Looking for a formation energy of −1.2342 eV/atom within 0.0500 eV/atom among 11 crystals that contain aluminium, calculating one candidate at a time with SevenNet-0 in SevenNet.

We already have the mean atomic mass for all candidates, listed here:

| candidate | mean atomic mass (u) |
|---|---|
| Y3Al2N5 (Immm) | 39.1 |
| Sc3Al2InN6 (P3m1) | 32.3 |
| Al2Ga3Sb5 (Imm2) | 87.2 |
| AlGaSbP (P3m1) | 62.4 |
| Sc2AlGa3In2O12 (R3) | 37.4 |
| Al8Co3 (C2/m) | 35.7 |
| TaAlN2 (P-6) | 59.0 |
| Al2InBi2As (Cm) | 110.3 |
| AlAuSe2 (R3m) | 95.5 |
| Al4Ni3Cu (P4/mmm) | 43.4 |
| AlIn3Tl2Sb6 (C222) | 125.9 |

For crystals that contain aluminium, past results show mean atomic mass and formation energy mostly rising together: a higher mean atomic mass, a higher formation energy. That steers the search.

We started with Al2Ga3Sb5. Its formation energy comes out at −0.1604 eV/atom.

Since the value exceeds the target, the next candidate is Al8Co3, whose mean atomic mass is lower at 35.7 u. Its result is −0.3259 eV/atom.

The last result is above the target, so the search moves to a lower mean atomic mass. Sc3Al2InN6, with 32.3 u, gives −1.2406 eV/atom.

So this crystal is the one the search was after. Done after three runs.